## Screening crystals that contain nitrogen for a target elastic constant C11

Target: an elastic constant C11 of 476.7 GPa within 10.0 GPa, among 8 crystals that contain nitrogen. Each candidate is calculated in turn with MACE-MPA-0 in MACE 0.3.16.

Known volumes per atom of the candidates, taken from earlier calculations, are listed below.

```
candidate         volume per atom (Å³)
CdGeN2 (R3m)                     14.10
ThN (rock salt)                  17.44
Zr6NbN7 (R-3m)                   12.05
V3Al2MoN2 (P3m1)                 11.86
Hf5WN6 (P4/mmm)                  11.44
TiVCN (P4mm)                      9.38
TiAlN2 (P4/mmm)                   9.16
AlGa7P6N2 (R3m)                  18.33
```

The search is guided by earlier results for crystals that contain nitrogen: where the volume per atom is larger, the elastic constant C11 is mostly lower. Starting with ThN: elastic constant C11 292.2 GPa. Since the target is undershot, the next candidate is Zr6NbN7, whose volume per atom is smaller at 12.05 Å³, and it returns 403.6 GPa. Since the result falls short, the next pick has a smaller volume per atom: TiVCN at 9.38 Å³, yielding 523.4 GPa. Linear estimate for volume per atom: about 10.42 Å³. Next Hf5WN6, the nearest remaining at 11.44 Å³: 480.5 GPa. Close enough to 476.7 GPa, so this is the crystal sought.